Finding the biaxial strain in the (0001) plane that gives Co5Ni4Pd (P3m1) the wanted density

I want to know at which biaxial strain in the (0001) plane the density of Co5Ni4Pd (P3m1) comes to 9.337 g/cm³, within 0.010 g/cm³. To find out, I run EAM calculations in LAMMPS. I can only run the calculation at the following settings: -2.25, -1.5, -0.75 and 0 %.

My first run is at 0 %. The result is 9.162 g/cm³. My result is too low at this point. Since stretching a crystal usually lowers its density, the next setting should be −0.75 %. It gives 9.250 g/cm³. A straight line through the last two runs reaches the target at about −1.49 %. The nearest setting available is −1.5 %, which gives 9.340 g/cm³. I have reached the target of 9.337 g/cm³: −1.5 % gives 9.340 g/cm³, and the search needed three runs.